Goal: find the share of As replaced by Sb at which the lattice parameter a of GaAs (zinc blende) reaches 5.8938 Å, within 0.0200 Å. Calculations with PBEsol in the unnamed code answer this. The settings open to us are limited to 0, 25, 50, 75 and 100 %.

Run one is at 25 % and gives 5.7767 Å. This falls short, and the right direction is not yet known. A second run at 50 % gives 5.8899 Å. Target reached within the tolerance after two runs, so no further runs are needed.